### Searching crystals of space group P4/mmm that contain ruthenium for a chosen transverse speed of sound

The task is to find which of 9 crystals of space group P4/mmm that contain ruthenium has a transverse speed of sound of 3.7 km/s, within 0.1 km/s. The transverse speed of sound is calculated for one candidate at a time with r2SCAN in the unnamed plane-wave code.

The following table gives the mean nearest-neighbour distance for each candidate, as obtained in earlier calculations.

| candidate | mean nearest-neighbour distance (Å) |
|---|---|
| AgRu3 | 2.65 |
| Al6Cu3PtRu2 | 2.57 |
| Ta3Ru2W | 2.73 |
| Ti2TaRu3 | 2.67 |
| Ta3GaRu2 | 2.74 |
| Al6Co3PtRu2 | 2.51 |
| Ta3AlRu2 | 2.75 |
| Al4Ni3Ru | 2.50 |
| Al2NiRu | 2.54 |

To choose the next candidate, the workflow relies on earlier results for crystals of space group P4/mmm that contain ruthenium: in these, a larger mean nearest-neighbour distance mostly comes with a lower transverse speed of sound. The first candidate is Ti2TaRu3, and its transverse speed of sound comes out as 3.2 km/s. The result is below the target. We move to a crystal with a smaller mean nearest-neighbour distance, Al6Cu3PtRu2 at 2.57 Å, and obtain 3.1 km/s. With Al6Cu3PtRu2, the value moved away from the target instead of toward it. The mean nearest-neighbour distance alone does not decide the outcome, and we continue. Since the value is too low, we pick Al6Co3PtRu2, whose mean nearest-neighbour distance is smaller at 2.51 Å. The calculation gives 3.7 km/s. Al6Co3PtRu2 meets the target with 3.7 km/s, after three runs.